Among 11 crystals that contain germanium, the task is to identify a crystal whose volume per atom equals 28.7 Å³ within 0.8 Å³. Each candidate in turn is calculated with MACE-MPA-0 in MACE 0.3.16.

The following table gives the mean atomic mass of each candidate, which is known beforehand.

| candidate | mean atomic mass (u) |
|---|---|
| Ba3GeTe4 (Pm-3m) | 124 |
| Mg2Ge2As3P (C2) | 56 |
| BaZrAl4Si2Ge2 (P2/m) | 54 |
| Ge2SnN4 (P2_1/m) | 46 |
| Mg2Cu2SiGeO8 (Imm2) | 29 |
| Si3GeSn2C4 (R3m) | 44 |
| SiGe2 (I-4m2) | 58 |
| GeSnBi4Te8 (C2/m) | 146 |
| SiGeSn2 (Pmm2) | 85 |
| Ba3GeO (Pm-3m) | 100 |
| BaGe2 (CdI2 type) | 94 |

Among crystals that contain germanium, earlier results show that those with a higher mean atomic mass mostly also have a larger volume per atom. This trend guided the choice of candidates.

The search begins with BaZrAl4Si2Ge2, for which the calculation gives 21.4 Å³. Since the result lies below the target, the next candidate should have a higher mean atomic mass. This is SiGeSn2, with 85 u, and its calculation gives 28.0 Å³. This crystal therefore meets the target of 28.7 Å³, and no further candidates need to be examined.